## Locating the share of Tl replaced by Cd at which CaTl (CsCl type) attains a prescribed entropy at 298 K

The question here is at which share of Tl replaced by Cd the entropy at 298 K of CaTl (CsCl type) reaches 46.99 J/(K·mol of atoms), within 0.10 J/(K·mol of atoms), and calculations with PBEsol in Quantum ESPRESSO are used to answer it. The search is confined to the settings 0, 33.3, 66.7 and 100 %, since these are the only ones at which a run can be made.

At 100 %, the starting point, the result is 45.19 J/(K·mol of atoms). Since the first run used a boundary setting and fell short of the target, there was no choice about the direction in which to proceed. The following run, with 33.3 %, gave 47.02 J/(K·mol of atoms). The value is within the tolerance, so the search stops at this point.